**Tuning the lattice parameter a of La2ScAlO6 (P4/mmm) by pressure**

La2ScAlO6 (P4/mmm), lattice parameter a. Want 3.929 Å, within 0.004 Å. Will scan pressure. PET-MAD-S 1.6 calculations in UPET 0.3.1. Settings are limited to 0, 2.5, 5 and 7.5 GPa. Other values cannot be run.

Run 1, at 0 GPa, gives 3.936 Å. Value too high at this point. Pressure usually shortens the lattice parameters, so we try 5 GPa next. The run gives 3.901 Å.

Results at 0 GPa and 5 GPa bracket the target. Tried 2.5 GPa. Got 3.918 Å. There is no setting that works. 0 GPa gives a result on one side of 3.929 Å, 2.5 GPa on the other. Both are outside the tolerance. We keep 0 GPa, with 3.936 Å, as the closest. Between the two, a straight line reaches the target at about 1.0 GPa.